The task is to find which of 10 films with (010) faces has an ionisation energy of 6.09 eV, to within 0.20 eV. We work through the candidates one by one. The calculations use PBE in SIESTA. Before these calculations, the structures had been relaxed with a different method, PBEsol.

The following table gives the band gap of every candidate, taken from earlier calculations.

```
candidate        crystal structure    film  band gap (eV)
Na2PbO2(010)            P2_12_12_1  13.5 Å            2.2
Ga2Se3(010)                     Cc   5.8 Å            1.4
Y2ScInN4(010)                 C2/m   6.7 Å            0.9
YTaO4(010)                    P2/c   5.4 Å            4.7
SrCaSi(010)                   Pnma   9.8 Å            0.6
Ga2SiGeO7(010)                  Cm  12.4 Å            2.7
SnSiO4(010)                   Cmmm  12.9 Å            1.5
AlIn4Sb2P3(010)                R3m   6.4 Å            0.4
Ba2LaTaO6(010)                C2/m  12.1 Å            2.8
LaTaO4(010)                 Cmc2_1  22.0 Å            3.2
```

I used a trend from earlier results for films with (010) faces. In these, a larger band gap mostly comes with a higher ionisation energy.

First we calculate SrCaSi(010). It gives 2.01 eV. Since the result is too low, we look for a larger band gap. LaTaO4(010) has 3.2 eV. Its result is 6.06 eV. The value is close enough to 6.09 eV. This crystal is the answer.